We're looking among 9 crystals that contain zinc for one with a volume per atom of 11.75 Å³, give or take 0.70 Å³. Each candidate is calculated with MACE-MPA-0+D3(BJ) in MACE, one after the other. What we already know for every candidate is the mean atomic mass, listed here.

| candidate | structure | mean atomic mass (u) |
|---|---|---|
| Mg2Zn5CdO8 | Pm | 38.5 |
| MgZnAl4O8 | F-43m | 23.3 |
| ZnS | R3m | 48.7 |
| Mg3ZnO4 | C2/m | 25.3 |
| Zn2CdO3 | P3m1 | 48.5 |
| Zn5Te3Se2 | Cm | 86.8 |
| Zn4Si3GeSb8 | P-4 | 87.0 |
| Mg3ZnSeS3 | Amm2 | 39.2 |
| Zn2Al3GaO8 | R-3m | 29.2 |

For crystals that contain zinc, the mean atomic mass and the volume per atom have mostly risen together in earlier results: a higher mean atomic mass, a larger volume per atom. That tells us where to look next.

The first candidate is MgZnAl4O8, which gives 9.55 Å³.

Since that's too low, we look for a higher mean atomic mass. For Zn2Al3GaO8 the mean atomic mass is 29.2 u, and the result is 9.84 Å³.

We're under the target, so the next candidate should have a higher mean atomic mass. Mg2Zn5CdO8 has 38.5 u, and it comes out at 12.57 Å³.

Think of it as an interval on the number line, from 29.2 u to 38.5 u. That's where the mean atomic mass ought to be, given the results and the rule behind the search. Every untried candidate lies outside it. The nearest point we actually reached is Mg2Zn5CdO8, at 12.57 Å³, so the search ends there.